The aim is to locate the strain along a shortest lattice vector under uniaxial stress for which GeSn3S8 (single layer) has an ionisation energy of 6.681 eV, accurate to 0.003 eV, and VASP 6.6.1 calculations at the PBEsol level serve this purpose. Because runs can be performed only at 0, +1, +2 and +3 %, the discussion that follows is confined to these settings.

Starting at +1 %, one obtains 6.631 eV. This value is too low, and since a single run cannot show which direction to take, a second run is made at +3 %, giving 6.680 eV. Since this meets the target of 6.681 eV within the tolerance, the search ended here, having required two runs in all.